Screening crystals that contain boron by effective electron mass

Goal: among 11 crystals that contain boron, find one whose effective electron mass is 1.347 mₑ within 0.020 mₑ. Method: LDA calculations in CP2K 2026.2, one candidate after another.

The table below lists the band gap for each candidate. These values come from earlier calculations.

```
candidate   structure  band gap (eV)
Al2GaB3N6        Amm2          1.826
Al2GaBAs4          Cm          0.309
B4Sb3P          P-43m          0.842
AlBN2           P-4m2          3.013
ScBO3            R-3c          4.271
Al2BP3           P3m1          0.856
Al2In2BAs5         Cm          0.409
AlGaB2N4         Pmm2          2.208
InBN2          Pmn2_1          1.192
B4P3N           P-43m          0.587
AlB2N3          I-4m2          3.148
```

The choice is guided by earlier results for crystals that contain boron. In these, the crystals with a larger band gap mostly also have a larger effective electron mass.

The first candidate is InBN2. Its effective electron mass comes out as 0.362 mₑ. The value is short of the target, so a crystal with a larger band gap comes next. For ScBO3, with 4.271 eV, the result is 1.336 mₑ. This matches the target of 1.347 mₑ within the tolerance, so this crystal is the one we are looking for.